Among 13 crystals that contain carbon, we look for one whose minimum direct gap comes to 2.16 eV, allowing 0.10 eV either way. We calculate the minimum direct gap with PBE0 in VASP, one crystal at a time. These calculations did not relax the structures themselves. The structures had already been relaxed with PBE.

The following table gives the mean atomic mass of each candidate. These values are known before the search begins.

| candidate | structure | mean atomic mass (u) |
|---|---|---|
| Si4SnC5 | I-4m2 | 29 |
| BaCd2SeC | P3m1 | 91 |
| TiSiC2 | P6_3mc | 25 |
| SiC | P6_3mc | 20 |
| GeC | wurtzite | 42 |
| ZrSiC2 | P6_3mc | 36 |
| SnC | P6_3mc | 65 |
| TiC2O6 | C222 | 19 |
| TiC | P6_3mc | 30 |
| HfSiC2 | P3m1 | 58 |
| SiCO4 | Cmmm | 17 |
| Ti2CO6 | C222 | 23 |
| Si5PbC6 | P3m1 | 35 |

Among crystals that contain carbon, a higher mean atomic mass mostly goes together with a smaller minimum direct gap, as earlier results show. This gives us a useful hint for choosing the next candidate.

We begin the search with HfSiC2. The result is 2.35 eV. The result is above the target. Moving to a higher mean atomic mass leads to SnC, whose mean atomic mass is 65 u. The calculation gives 2.20 eV. This lies close enough to 2.16 eV, so the search ends with this crystal after two runs.